**Finding the pressure that gives ZnO (zinc blende) a chosen bulk modulus**

Calculations with PBEsol in Quantum ESPRESSO 7.5 are used to find the pressure at which the bulk modulus of ZnO (zinc blende) comes to 173.17 GPa, within 1.00 GPa. The choice is limited to 0, 1.5, 3 and 6 GPa, since these are the only settings at which runs can be made.

The first run, at 0 GPa, gives 146.93 GPa.

A result below the target from the first run, made at an extreme setting, leaves only one side of the range to explore. The search therefore moves to 1.5 GPa, where the value is 153.60 GPa.

A linear estimate from the last two results places the target near 5.9 GPa, so the next run is at 6 GPa, the closest setting. It gives 173.22 GPa.

The target, 173.17 GPa, is reached within the tolerance, so the search ends.